Among 10 crystals that contain niobium, which one has a bulk modulus of 270.4 GPa? The tolerance is 5.0 GPa. Candidates are calculated one after another with PET-OMat-S in UPET.

Earlier calculations provide one formation energy per candidate. The table lists these values.

| candidate | structure | formation energy (eV/atom) |
|---|---|---|
| NbZn2Ni9 | P4/mmm | −0.196 |
| Zr2Hf2NbN5 | I4/mmm | −1.647 |
| Ta2NbC3 | Cmmm | −0.603 |
| ScNbGe2 | Pmn2_1 | −0.562 |
| TiNb3Al4Ru8 | R-3m | −0.661 |
| Ti2NbCo4Ag | P2/m | −0.172 |
| ZrTiNb2Si8 | C222 | −0.543 |
| Ti3NbSi4Ge4 | C2 | −0.469 |
| HfNb2VN4 | P2/m | −1.170 |
| ZrNb2PdSi4 | Pm | −0.511 |

Earlier results for crystals that contain niobium show that those with a higher formation energy mostly have a lower bulk modulus. This trend guides the choice of candidates.

First, ScNbGe2 is calculated. The result is 115.5 GPa. The target is higher than this result. A candidate with a lower formation energy is therefore chosen. HfNb2VN4, at −1.170 eV/atom, gives 268.9 GPa. This crystal meets the requirement. The search ends after two runs.